Using VASP with mBJ, we go through 9 crystals of three elements, one at a time, to find a band gap of 2.34 eV within 0.20 eV. The geometries used here come from an earlier relaxation with PBEsol. We already have the mean atomic mass for all candidates, as listed below.

| candidate | mean atomic mass (u) |
|---|---|
| Al3As2P (Cc) | 43.63 |
| BeSO4 (I-4) | 17.51 |
| Mg2ZnO3 (Pmmm) | 27.00 |
| InAg3S2 (Ibam) | 83.76 |
| Si3GeO8 (P3) | 23.74 |
| Mg2HgO3 (P-3m1) | 49.53 |
| MnCdS2 (Cm) | 57.87 |
| AlGa2As3 (P6_3mc) | 65.20 |
| MgWO4 (P2/c) | 45.36 |

Earlier results for crystals of three elements show that those with a higher mean atomic mass mostly have a smaller band gap. We use this to guide the choice.

1. The search begins with Si3GeO8, which gives 7.60 eV.
2. That is too high, so the next candidate should have a higher mean atomic mass: MnCdS2, with 57.87 u. It gives 2.40 eV.

MnCdS2 meets the target with 2.40 eV, after two runs.